## Progress on finding the strain along [001] under uniaxial stress that gives Sn (diamond) the wanted volume per atom

Using GFN1-xTB in tblite 0.8.0, we searched for the strain along [001] under uniaxial stress that brings the volume per atom of Sn (diamond) to 34.488 Å³, with a tolerance of 0.008 Å³. Our runs are restricted to -0.8, 0, +0.8 and +1.6 %, which means any answer must come from among these points.

The search opened with a run at 0 %, which gave 34.431 Å³. Since stretching a crystal usually gives it more volume, and the value found so far was too low, the search shifted to +1.6 %, where the result was 34.538 Å³. Drawing a straight line through the two most recent results puts the target near +0.85 %. We therefore chose +0.8 %, which is as close as the settings allow, and found 34.487 Å³. That is close enough to the target of 34.488 Å³, and no further runs were needed.

To close this part of the report, the table below sets out each run in the order in which it was made.

| strain (%) | volume per atom (Å³) |
|---|---|
| 0 | 34.431 |
| 1.6 | 34.538 |
| 0.8 | 34.487 |